This search covered 12 crystals that contain silicon and sought a minimum direct gap of 1.2 eV, within 0.1 eV. Each candidate was calculated individually with PBEsol using Quantum ESPRESSO.

For each candidate, the mean nearest-neighbour distance had been obtained in earlier calculations. These values are shown below.

| candidate | structure | mean nearest-neighbour distance (Å) |
|---|---|---|
| SiS2 | P3_221 | 2.144 |
| ZrHfSiGeO8 | I-4m2 | 1.758 |
| ZrSi2GeO8 | Cmm2 | 1.821 |
| Ag2SiF6 | Fm-3m | 1.929 |
| Zr3Si3N8 | C2 | 1.801 |
| ZrHfSi2O8 | P-4m2 | 1.826 |
| K2Si2O5 | I4_1/a | 1.825 |
| Hf3Si3N8 | R3 | 1.805 |
| Si2SnPbO8 | Pmmm | 1.848 |
| ZnSiP2 | I-42d | 2.277 |
| MgSiSb2O8 | Amm2 | 1.836 |
| Si5GeN8 | Pm | 1.742 |

For crystals that contain silicon, earlier results indicated that the minimum direct gap was mostly smaller when the mean nearest-neighbour distance was larger. The choice of candidates followed this trend.

1. We began with Hf3Si3N8, which gave 2.8 eV.
2. Since the value exceeded the target, the next candidate was chosen with a larger mean nearest-neighbour distance. The calculation for Si2SnPbO8 (1.848 Å) yielded 0.8 eV.
3. Drawing a straight line through the last two results gave an estimated mean nearest-neighbour distance of about 1.839 Å. The closest remaining candidate was MgSiSb2O8, with 1.836 Å, which gave 1.2 eV.

The search among crystals ended here, as this candidate matched the target within the tolerance.